The aim was to find the biaxial strain in the (001) plane at which the density of NiF2 (P4_2/mnm) reached 4.902 g/cm³ within 0.009 g/cm³. This was determined from r2SCAN calculations in VASP 6.6.1. The grid of settings comprised -1.6, -0.8, 0, +0.8 and +1.6 % only.

A first calculation was made at +1.6 % and gave 4.775 g/cm³.
The value obtained so far was too low. Since stretching a crystal usually lowers its density, the next run used 0 %, which gave 4.861 g/cm³.
A straight line through the last two runs reached the target at about -0.76 %. The nearest available setting was -0.8 %, which gave 4.905 g/cm³.
The value was within the tolerance, and the search was complete after three runs.